Locating a target Fermi velocity among crystals that contain titanium

The aim was to find which of 9 crystals that contain titanium has a Fermi velocity of 5.089 ×10⁵ m/s to within 0.070 ×10⁵ m/s. Candidates were calculated one after another with GPAW at the rSCAN level. The atomic positions and cell parameters had been optimized with PBE before these calculations were performed. The mean atomic mass of each candidate, which is already known, is listed in the following table.

```
candidate           mean atomic mass (u)
TiCu (WC type)                      55.7
TiZn3 (Cu3Au type)                  61.0
Ti2SiGe (Pmmm)                      49.1
TiTaCuRu (P4mm)                     98.4
TiTaAlRu (P4mm)                     89.2
TiBeB (P-6m2)                       22.6
TiTaCoRu (P4mm)                     97.2
TiCu (CsCl type)                    55.7
TiCo (CsCl type)                    53.4
```

For crystals that contain titanium, earlier results indicate that the Fermi velocity is mostly lower when the mean atomic mass is higher. This relation was applied in selecting the candidates.

1. The calculation for Ti2SiGe, chosen as the first candidate, yielded 3.885 ×10⁵ m/s.
2. Since the value fell short of the target, TiBeB, with a lower mean atomic mass of 22.6 u, was calculated next, yielding 5.113 ×10⁵ m/s.

This crystal matches the target of 5.089 ×10⁵ m/s within the tolerance and was accordingly taken as the result of the search.